For Ba2ZrTiO6 (P4/mmm), we ask which pressure gives a lattice parameter c of 4.075 Å, with a tolerance of 0.006 Å, and answer it with r2SCAN+SOC runs in the unnamed plane-wave code. Runs can be performed at 0, 4, 8, 12 and 16 GPa, but not at any intermediate setting.

At 0 GPa, the first result is 4.125 Å. Because pressure usually shortens the lattice parameters, a value that is too high points toward 8 GPa. That run gives 4.065 Å. The results at 0 GPa and 8 GPa bracket the target. At 4 GPa, between the two, we obtain 4.093 Å. The target of 4.075 Å lies between the results for 4 GPa and 8 GPa, which are neighbouring settings, but neither is within the tolerance. The closest is 8 GPa, with 4.065 Å. A straight line between the two results reaches the target at about 6.6 GPa.